The thickness of a film with (100) faces at which SiGeN2O (P2_1) reaches a target mean nearest-neighbour distance

The aim is to find the thickness of a film with (100) faces that brings the mean nearest-neighbour distance of SiGeN2O (P2_1) to 1.692 Å within 0.002 Å. We calculate this with PBE in Quantum ESPRESSO 7.5. We compute this quantity only at 4.8, 9.7, 14.5 and 19.3 Å.

At 4.8 Å, the calculation yields 1.663 Å.

The search starts at one end of the range, where the value turns out too low. The remaining settings all lie on one side, and the run with 9.7 Å returns 1.691 Å.

The result meets the tolerance, and no further runs are needed.